Finding the biaxial strain in the (0001) plane at which YSc2In2N5 (R-3m) reaches a target band gap

At which biaxial strain in the (0001) plane does the band gap of YSc2In2N5 (R-3m) reach 1.25 eV, within 0.01 eV? We answer this with PBE calculations in VASP 6.6.1. The available settings are -1.5, -1, -0.5 and 0 %. Runs at any other setting are not possible.

The first run, at 0 %, gives 1.33 eV. We started at an extreme setting. The value there is too high. This leaves settings on one side only. Next comes −0.5 %, with a result of 1.29 eV. A straight line through the last two runs reaches the target at about −1.00 %. The nearest available setting is −1 %. It gives 1.25 eV. This meets the target. The search is over after three runs.